Problem: find the biaxial strain in the (0001) plane for which the mean nearest-neighbour distance of Zn2TeS (R3m) equals 2.4443 Å within a tolerance of 0.0007 Å. Calculations use Stillinger-Weber in LAMMPS. Consider only 0, +0.75, +1.5 and +2.25 %, since runs at any other setting are not possible here.

The first run, at 0 %, gives 2.4401 Å. The current result is too low. It is known that stretching a crystal usually moves its atoms apart. The search therefore moves to +1.5 %, which gives 2.4496 Å. Drawing a straight line through the last two results puts the target near +0.66 %. The closest setting available is +0.75 %. It gives 2.4446 Å. This meets the target of 2.4443 Å within the tolerance. The search ends after three runs.

For reference, every run is collected in the following table, in order of execution.

```
strain (%)  mean nearest-neighbour distance (Å)
0                                        2.4401
1.5                                      2.4496
0.75                                     2.4446
```